**ZrN (rock salt): share of Zr replaced by Nb required for a target mean nearest-neighbour distance**

The question is at which share of Zr replaced by Nb the mean nearest-neighbour distance of ZrN (rock salt) reaches 2.298 Å, within 0.004 Å. Calculations with PBE in Quantum ESPRESSO answer it. No settings other than 0, 25, 50, 75 and 100 % were accessible to the calculations.

A first calculation at 25 % gives 2.275 Å. The value is too low, but one run cannot show the direction. A second run at 0 % gives 2.297 Å. With this value inside the tolerance, no further runs are needed.